Calculations with LDA in SIESTA were used to find the share of Ge replaced by C that brought the volume per atom of SiGe4Sn3 (P3m1) to 14.03 Å³, within 0.60 Å³. Only the settings 0, 25, 50, 75 and 100 % were available for runs.

First run at 0 %: 26.49 Å³.

The first run had used a setting at one end of the range, and its result was too high. Only settings on one side were left, so 50 % came next. It gave 19.40 Å³.

Right direction, too short a step. Continued to 100 %: 14.32 Å³.

The result lay within the tolerance, so the search stopped there.